Density of Zn6Te5S (Cm) as a function of biaxial strain in the (010) plane

PET-MAD-S 1.6+D3(BJ) calculations in UPET 0.3.1 locate the biaxial strain in the (010) plane that gives Zn6Te5S (Cm) a density of 5.57 g/cm³, within 0.01 g/cm³. The available runs cover -1, 0, +1 and +2 % and no settings in between.

We start at +2 % and obtain 5.42 g/cm³. The current result is too low, and stretching a crystal usually lowers its density. The search therefore tries 0 % next and obtains 5.57 g/cm³. That meets the target of 5.57 g/cm³ within the tolerance, and the search stops.